Which of 12 crystals that contain aluminium reaches a mean nearest-neighbour distance of 2.43 Å, within 0.03 Å? We compute candidates one by one using PBEsol in VASP.

For guidance we list the known mean atomic mass of each candidate:

```json
[
  {"candidate": "Ti4AlGaC2", "structure": "P-6m2", "mean atomic mass (u)": 39},
  {"candidate": "GaAlN2", "structure": "F-43m", "mean atomic mass (u)": 31},
  {"candidate": "Al4GaBi3O12", "structure": "R3", "mean atomic mass (u)": 50},
  {"candidate": "MgHf4Al6Au", "structure": "C2/m", "mean atomic mass (u)": 91},
  {"candidate": "Al2S3", "structure": "R3", "mean atomic mass (u)": 30},
  {"candidate": "YAl2In2N5", "structure": "I-4m2", "mean atomic mass (u)": 44},
  {"candidate": "VAlO4", "structure": "Cmcm", "mean atomic mass (u)": 24},
  {"candidate": "Zr5Al2C3", "structure": "R-3m", "mean atomic mass (u)": 55},
  {"candidate": "Al5SbAs2P2", "structure": "Imm2", "mean atomic mass (u)": 47},
  {"candidate": "La4AlGa3O12", "structure": "R-3", "mean atomic mass (u)": 49},
  {"candidate": "Al8NiCuW2", "structure": "P4/mmm", "mean atomic mass (u)": 59},
  {"candidate": "Al3GaSbAs3", "structure": "Pmm2", "mean atomic mass (u)": 62}
]
```

For crystals that contain aluminium, earlier results link a higher mean atomic mass to a larger mean nearest-neighbour distance in most cases. That guides which candidate comes next.

First candidate: VAlO4. Its mean nearest-neighbour distance comes out at 1.74 Å. Below target, so a higher mean atomic mass is next: Al3GaSbAs3 (62 u) gives 2.49 Å. A straight line through the last two results puts the target at a mean atomic mass of about 59 u. Of the candidates left, Al8NiCuW2 comes nearest (59 u) and gives 2.55 Å. Against expectation, Al8NiCuW2 takes us further from the target. Clearly the mean atomic mass is not the only factor. We carry on. Since the value is too high, we try Al4GaBi3O12, which has a lower mean atomic mass (50 u). Result: 1.97 Å. We fit a straight line to the last two results and find a mean atomic mass of about 57 u. Among the rest, Zr5Al2C3 (55 u) is nearest. It gives 2.42 Å. This crystal is the one the search looks for, so it stops here.